Using PBEsol in VASP, I searched for the biaxial strain in the (001) plane that gives Mg4ZrSnO8 (P2/m) a minimum direct gap of 3.43 eV, within 0.03 eV. I can give results for 0, +1.5, +3 and +4.5 % only, since these are the settings at which runs are possible.

My first run is at 0 % and yields 3.50 eV. At the extreme setting used first, the computed value is too high. The remaining settings lie on a single side, and +3 % is taken next. It gives 3.15 eV. I next take +1.5 %, between 0 % and +3 %, since the target lies between their results. This gives 3.34 eV. The search ends without a match. The target, 3.43 eV, falls between the results for the neighbouring settings 0 % and +1.5 %, and neither result is within the tolerance. My best run is 0 %, with 3.50 eV. A linear estimate between the two gives about +0.7 %.